The question was which of these 9 crystals that contain antimony reaches a mean nearest-neighbour distance of 2.738 Å, give or take 0.030 Å. I worked through them one by one with SevenNet-l3i5 in SevenNet.

The table below gives the mean atomic mass of each candidate, known before the search.

```json
[
  {"candidate": "B4SbAsP2", "structure": "R3m", "mean atomic mass (u)": 38},
  {"candidate": "PtSb2", "structure": "Pa-3", "mean atomic mass (u)": 146},
  {"candidate": "HfTa3Mn2Sb2", "structure": "Pm", "mean atomic mass (u)": 134},
  {"candidate": "B6Sb3AsP2", "structure": "P31m", "mean atomic mass (u)": 47},
  {"candidate": "Ca2FeSbO6", "structure": "P2_1/m", "mean atomic mass (u)": 35},
  {"candidate": "Al3SbN2", "structure": "P3m1", "mean atomic mass (u)": 38},
  {"candidate": "GaInSbAs", "structure": "R3m", "mean atomic mass (u)": 95},
  {"candidate": "Ni3Sb2PCl", "structure": "C2", "mean atomic mass (u)": 69},
  {"candidate": "GaInSb2", "structure": "P-4m2", "mean atomic mass (u)": 107}
]
```

From what we already know about crystals that contain antimony, a larger mean nearest-neighbour distance usually comes with a higher mean atomic mass. That guided the next pick.

I began with Al3SbN2 and found a mean nearest-neighbour distance of 2.046 Å.

That was too low. I tried HfTa3Mn2Sb2 next, with a mean atomic mass of 134 u, which is higher, and found 2.656 Å.

As the last result was too low, the search moved to a higher mean atomic mass and took PtSb2 (146 u), giving 2.717 Å.

So this one fits, and I did not need to look further.